This section looks for the biaxial strain in the (0001) plane that gives ScAu2BiO4 (P-3m1) an in-plane stress of 0.9 GPa, allowing a tolerance of 0.2 GPa. The calculations were carried out with r2SCAN in VASP. In practice, runs were possible at the following settings and no others: -1.5, -0.75, +0.75 and +1.5 %.

At +1.5 %, the first calculation gives 1.9 GPa.

It is known that more stretching needs more tensile stress. As the result up to this point was too high, this pointed towards +0.75 %, which gave 1.0 GPa.

As this falls within the tolerance, no further runs were needed.